The aim is to find the biaxial strain in the (0001) plane at which SiC (wurtzite) has a band gap of 2.356 eV (within 0.010 eV), using PBE calculations carried out with VASP 6.6.1. At -1, -0.5, 0, +0.5 and +1 %, and at no other setting, runs could be performed.

Starting at 0 %, the calculation yields 2.303 eV. One value that is too low does not indicate how the setting should change, so −1 % is tried next and gives 2.177 eV. A straight line through the last two runs reaches the target at about +0.42 %. The nearest available setting is +0.5 %, which gives 2.361 eV. Since this is within the tolerance, no further runs are needed, and the search is complete after three runs.